We look for the pressure that brings the band gap of SiGe2SnO8 (Imm2) to 2.355 eV, within 0.030 eV, using LDA calculations in GPAW. We can compute the crystal only at 0, 4, 8 and 12 GPa.

The first run, at 0 GPa, gives 2.005 eV.

No setting lies past the first one, and that first run gives a value that is too low. The search therefore turns to the remaining side and tries 4 GPa, which produces 2.187 eV.

Drawing a straight line through the two latest points puts the target near 7.7 GPa. At 8 GPa, the nearest setting we can use, the value is 2.362 eV.

This result lies close enough to the target of 2.355 eV, and the search ends after three runs.